Finding the biaxial strain in its plane at which MoO3 (single layer) reaches a target minimum direct gap

We look for the biaxial strain in its plane that brings the minimum direct gap of MoO3 (single layer) to 4.518 eV (tolerance 0.040 eV), using GLLB-SC in GPAW. These calculations use structures relaxed earlier with r2SCAN. Runs are possible only at -2, -1, 0, +1 and +2 %.

The first try uses 0 % and yields 4.344 eV. The value lies below the target, and a single point gives no direction. We therefore try +1 % and get 4.530 eV. The result is close enough to the target of 4.518 eV. The search stops here.